**Matching a prescribed Debye temperature within crystals that contain oxygen**

Which of 12 crystals that contain oxygen has a Debye temperature of 111.2 K, to within 10.0 K? The Debye temperature is obtained candidate by candidate from MACE-MPA-0 calculations in MACE 0.3.16. Each candidate's volume per atom has been determined in earlier calculations. The values are as follows.

```
candidate	volume per atom (Å³)
Ba3Sn2O7 (I4/mmm)	16.030
Li2NbCr3O8 (R-3m)	11.042
ZrHfTiNbO8 (Pm)	11.331
Sc2SnPbO6 (R-3)	14.649
Be2AlGa3O8 (Pm)	11.368
NaAuO (Cmme)	19.340
Sc2AlGaCd2O8 (Pm)	12.440
SiO2 (P6_222)	13.984
MgCd4O5 (R3m)	16.055
TaO (Pm-3m)	12.790
AlIn3O6 (R-3)	12.057
YAl3O6 (R3)	9.894
```

The choice of candidates rests on a trend seen in earlier results for crystals that contain oxygen, where a larger volume per atom mostly comes with a lower Debye temperature. The first candidate is Li2NbCr3O8, with a Debye temperature of 485.7 K. A result above the target calls for a crystal with a larger volume per atom. The next candidate, NaAuO (19.340 Å³), gives 112.1 K. The target of 111.2 K is reached by NaAuO, with 112.1 K, after two runs.